## Finding the biaxial strain in the (001) plane that gives B2AsN (P-4m2) a chosen mean nearest-neighbour distance

We want to find the biaxial strain in the (001) plane at which B2AsN (P-4m2) has a mean nearest-neighbour distance of 1.787 Å, give or take 0.001 Å. To get there we run PBEsol calculations in the unnamed code. The settings we can run are 0, +0.5, +1 and +1.5 %, and those are the only ones available to us.

First we try 0 %. The result is 1.770 Å.

The value so far is too low. We know that stretching a crystal usually moves its atoms apart, so the next setting should be on the side this points to. That is +1 %, and it gives 1.781 Å.

From the last two runs, a linear estimate says about +1.55 %. We go to +1.5 %, as close as we can get, and the result is 1.787 Å.

That falls within the tolerance, so we are done.